**Matching a required substitution energy within point defects in crystals that contain silicon**

We search 12 point defects in crystals that contain silicon for one with a substitution energy of 3.4 eV to within 0.2 eV, computing each candidate in turn with r2SCAN in the unnamed code. The candidates and their change in volume per atom, as obtained in earlier calculations, are:

```
candidate    crystal structure                      defect  change in volume (%)
Ca3SiO5                    R3m  Cl-doped, cell of 27 atoms                  5.89
MgZnSi2N4                 P2_1   S-doped, cell of 32 atoms                  4.81
WSi4C5                     R3m  Nb-doped, cell of 40 atoms                  0.66
Ir4SiGe3                    R3  Al-doped, cell of 32 atoms                  0.21
WMoSi4C6                  P3m1  Bi-doped, cell of 48 atoms                  2.45
Pd2Si                    P-62m  Au-doped, cell of 27 atoms                  0.78
Zr3Ti3SiGe2              P-62m  As-doped, cell of 54 atoms                 -0.14
BaPtSi3                   I4mm  Ca-doped, cell of 25 atoms                 -2.12
FeSi                 CsCl type  Sn-doped, cell of 32 atoms                  3.07
Sc2AlSi2                P4/mbm  Ge-doped, cell of 30 atoms                  0.12
W3MoSi8                   Cmmm  Ga-doped, cell of 36 atoms                  0.45
Mg2SiO4                  P-3m1  Sb-doped, cell of 42 atoms                  3.07
```

For point defects in crystals that contain silicon, a higher substitution energy has mostly been found together with a larger change in volume per atom, and the selection relies on this.

We start with Nb-doped WSi4C5, which gives -1.0 eV.

This is too low, so a crystal with a larger change in volume per atom follows: S-doped MgZnSi2N4, with 4.81 %. It gives 3.9 eV.

This is too high, so a crystal with a smaller change in volume per atom follows: Sn-doped FeSi, with 3.07 %. It gives 3.3 eV.

With the target of 3.4 eV met, this crystal is the one sought, found after three runs.